We look for the pressure that brings the maximum zone-centre phonon frequency without LO shift of BiClO (P4/nmm) to 476.0 cm⁻¹ (tolerance 0.8 cm⁻¹), calculating with PBE+D3(BJ) in Quantum ESPRESSO 7.5. The choice is limited to 0, 2, 4 and 6 GPa. Settings in between can't be run.

At 0 GPa, the result is 466.3 cm⁻¹. Too low on the first run, at the edge of the range. Only one direction is left to search. With 2 GPa, the result is 470.6 cm⁻¹. The last two runs, joined by a straight line, point to about 4.5 GPa. So the next run is at 4 GPa, the nearest setting available, and it gives 476.3 cm⁻¹. Good enough. The search is finished.

All runs described above, in the order they were made:

| pressure (GPa) | max. phonon at Γ, no LO shift (cm⁻¹) |
|---|---|
| 0 | 466.3 |
| 2 | 470.6 |
| 4 | 476.3 |